The aim was to find the biaxial strain in the (0001) plane at which the density of MgZnO2 (R-3m) reached 5.36 g/cm³, within 0.02 g/cm³. Each run was an LDA calculation in VASP. The settings open to the runs were limited to 0, +1.5, +3 and +4.5 %.

At 0 %, the first result was 5.48 g/cm³. The value so far was too high. Since stretching a crystal usually lowers its density, the next run used +1.5 %, which gave 5.37 g/cm³. The result matched the target of 5.36 g/cm³ within the tolerance, and no further runs were made.